The task is to find, among 13 cadmium-doped crystals, one with a maximum gap near the Fermi level of 0.63 eV within 0.08 eV. Each candidate is calculated in turn with PBE+D3(BJ) in VASP 6.6.1. For each candidate, earlier calculations provide the distance to the site's neighbours:

```
candidate    crystal structure                      defect  mean distance to neighbours (Å)
BiSb3Te6                   R3m  Cd-doped, cell of 30 atoms                             3.05
BiSBr                     Pnma  Cd-doped, cell of 24 atoms                             2.76
GaAlAs2                  P-4m2  Cd-doped, cell of 32 atoms                             2.59
BiIO                    P4/nmm  Cd-doped, cell of 24 atoms                             2.39
AuBr                  P4_2/ncm  Cd-doped, cell of 32 atoms                             2.88
Sb2SeSI2                Pmn2_1  Cd-doped, cell of 24 atoms                             2.72
ZnSn2O3                 P2_1/m  Cd-doped, cell of 24 atoms                             2.33
SbBr3                      R-3  Cd-doped, cell of 32 atoms                             2.79
BiSb3Te3Se3                 P1  Cd-doped, cell of 30 atoms                             3.00
BiSbTe2S                   R3m  Cd-doped, cell of 35 atoms                             2.91
GaInS2                   P-6m2  Cd-doped, cell of 32 atoms                             2.58
Bi2BrClO2                 Imma  Cd-doped, cell of 24 atoms                             2.40
BiSbTeSe2                  R3m  Cd-doped, cell of 35 atoms                             2.99
```

For cadmium-doped crystals, earlier results suggest that a larger distance to the site's neighbours mostly comes with a smaller maximum gap near the Fermi level. The candidates are picked with this in mind.

First comes Cd-doped Sb2SeSI2. Its maximum gap near the Fermi level is 1.45 eV. Above the target: a larger distance to the site's neighbours is needed, and Cd-doped BiSbTeSe2, at 2.99 Å, gives 0.59 eV. The calculation for Cd-doped BiSbTeSe2 gives 0.59 eV, which meets the target. In total, two runs were made.